Search for a wanted mean nearest-neighbour distance among crystals of space group P-6m2

Out of 11 crystals of space group P-6m2, one with a mean nearest-neighbour distance of 2.101 Å is wanted, within 0.030 Å. The mean nearest-neighbour distance of each candidate is calculated separately, with LDA in SIESTA.

Each candidate's mean atomic mass is already available and is shown in the table below.

```
candidate  mean atomic mass (u)
K2ZnPbAs2                    83
Ga2PN                        46
NbMo3Te8                    117
ReWSe4                      114
Ru5Mo                       100
Nb3CN2                       53
AlBC                         17
ScNbSe4                      76
VInP2Br2                     65
CaZnGeSb2                    84
WMoP2Cl2                     69
```

Since earlier results for crystals of space group P-6m2 mostly pair a higher mean atomic mass with a larger mean nearest-neighbour distance, the mean atomic mass of each candidate serves as a guide to its mean nearest-neighbour distance.

Starting with ReWSe4, the calculated mean nearest-neighbour distance is 2.532 Å.

That is too high. A candidate with a lower mean atomic mass is needed, so WMoP2Cl2 (69 u) comes next and gives 2.475 Å.

This is too high, so the next candidate has a lower mean atomic mass: Ga2PN, whose mean atomic mass is 46 u. It gives 2.105 Å.

This is the crystal the search was looking for.